Among 14 crystals of space group P3m1, I looked for one with an elastic constant C44 of 14.2 GPa within 1.0 GPa, calculating the elastic constant C44 with MACE-MPA-0+D3(BJ) in MACE 0.3.16 for one candidate at a time. The mean nearest-neighbour distance of every candidate is known from earlier calculations and is given in the following table.

```
candidate     mean nearest-neighbour distance (Å)
MgZnCdS3                                    2.400
Mo4SeS7                                     2.419
GaIn3Se2S2                                  2.559
Mg2Cd4Te3Se3                                2.681
Al2CS                                       2.018
Ga5InAs6                                    2.476
Sn3Se2S4                                    2.610
GaTlS2                                      2.485
GaIn3Te4                                    2.745
GaInS2                                      2.448
Ga3In5S8                                    2.471
AlIn2AsP2                                   2.495
ScAlInN3                                    2.171
Mg3Zn2CdS6                                  2.392
```

Among crystals of space group P3m1, a larger mean nearest-neighbour distance has in earlier calculations mostly gone together with a lower elastic constant C44, and I relied on this to choose the next candidate.

The first candidate was Ga3In5S8, for which I obtained an elastic constant C44 of 9.7 GPa.

Since the result is below the target, the next candidate was GaInS2, with a smaller mean nearest-neighbour distance of 2.448 Å. This gave 10.2 GPa.

That is too low. Moving to a smaller mean nearest-neighbour distance, I calculated Mo4SeS7, whose mean nearest-neighbour distance is 2.419 Å, and found 10.4 GPa.

With the result too low, I selected MgZnCdS3, which has a smaller mean nearest-neighbour distance of 2.400 Å. It yielded 14.9 GPa.

This matches the target of 14.2 GPa within the tolerance, so the search ended here after four runs.